Using VASP 6.6.1 with LAK, we looked for the pressure at which TaPtIrW (Pmm2) attains a Fermi velocity of 4.529 ×10⁵ m/s, accepting results within 0.010 ×10⁵ m/s. The geometries used throughout were relaxed beforehand with r2SCAN, a different method from the one used for the properties. Runs are available at 0, 4, 8 and 12 GPa and at no other settings.

The first run, at 0 GPa, gives 4.327 ×10⁵ m/s. Because the first run was already at a limit of the range and came out too low, the remaining choices all fall on one side. 8 GPa was next in line and produced 4.488 ×10⁵ m/s.

The direction was right, but the step was too small. A run at 12 GPa gives 4.563 ×10⁵ m/s. The target of 4.529 ×10⁵ m/s is bracketed by the results for 8 GPa and 12 GPa, adjacent settings, but both miss the tolerance. The best available choice is 12 GPa, giving 4.563 ×10⁵ m/s. Drawing a straight line between the two results, the target would be reached at about 10.2 GPa.